Goal: find, among 13 crystals of two elements, a crystal with a maximum zone-centre phonon frequency without LO shift of 511 cm⁻¹, within 10 cm⁻¹. We run HSE06 in the unnamed plane-wave code on one candidate at a time.

For guidance, this is the known mean atomic mass of each candidate:

<table>
<tr><th>candidate</th><th>mean atomic mass (u)</th></tr>
<tr><td>ZrGa2 (Cmcm)</td><td>77</td></tr>
<tr><td>ZnO2 (Pa-3)</td><td>32</td></tr>
<tr><td>Hf2Co (I4/mcm)</td><td>139</td></tr>
<tr><td>VSi2 (Fddd)</td><td>36</td></tr>
<tr><td>In2Rh (P4/mmm)</td><td>111</td></tr>
<tr><td>CoMo (CsCl type)</td><td>77</td></tr>
<tr><td>CuAg (WC type)</td><td>86</td></tr>
<tr><td>VS2 (rutile)</td><td>38</td></tr>
<tr><td>InMo3 (P4/mmm)</td><td>101</td></tr>
<tr><td>Al3Ru2 (P-3m1)</td><td>57</td></tr>
<tr><td>PtSn (NiAs type)</td><td>157</td></tr>
<tr><td>Ti2Ni (I4/mcm)</td><td>51</td></tr>
<tr><td>NbN (WC type)</td><td>53</td></tr>
</table>

Looking at earlier results for crystals of two elements, we see that a higher mean atomic mass usually comes with a lower maximum zone-centre phonon frequency without LO shift. That tells us where to look.

We begin with In2Rh and get a maximum zone-centre phonon frequency without LO shift of 209 cm⁻¹. This is too low. A crystal with a lower mean atomic mass is next. This is Al3Ru2, with a mean atomic mass of 57 u. It gives 368 cm⁻¹. Too low. Next is ZnO2, whose mean atomic mass is lower at 32 u, and it gives 972 cm⁻¹. A straight line through the last two results puts the target at a mean atomic mass of about 51 u. The closest remaining candidate is Ti2Ni, at 51 u, and it gives 282 cm⁻¹. Fitting a straight line through the last two results, we'd want a mean atomic mass of roughly 45 u. VS2 comes closest among the rest at 38 u. It gives 439 cm⁻¹. The linear estimate from the last two results says mean atomic mass should be about 32 u. We take VSi2, with 36 u, the closest left, and get 508 cm⁻¹. So this is the crystal we were looking for.